In this example we ask which of 9 crystals that contain boron has a band gap of 1.1 eV, within 0.1 eV. The band gap is calculated for one candidate at a time, using revTPSS in VASP.

For each candidate, the formation energy is known from earlier calculations and is shown below.

| candidate | structure | formation energy (eV/atom) |
|---|---|---|
| LaScB2S6 | R-3 | -1.1663 |
| YScB2S6 | R-3 | -1.1609 |
| FeB4 | Pnnm | -0.1996 |
| ScB2 | P6/mmm | -0.8940 |
| Al3B2As3P2 | Imm2 | -0.1320 |
| BAs | wurtzite | -0.0016 |
| Sc2BC2 | I4/mmm | -0.6996 |
| Al2GaBN4 | I-42m | -0.9990 |
| BAs | NiAs type | 0.8994 |

To choose among the candidates, we can draw on earlier results for crystals that contain boron. In these, crystals with a higher formation energy mostly have a smaller band gap.

The first candidate is Al2GaBN4, with a calculated band gap of 3.0 eV. The result lies above the target. We therefore turn to BAs (wurtzite), which has a higher formation energy of -0.0016 eV/atom, and obtain 1.0 eV. With this result we have found the crystal we were looking for, and no further candidates need to be examined.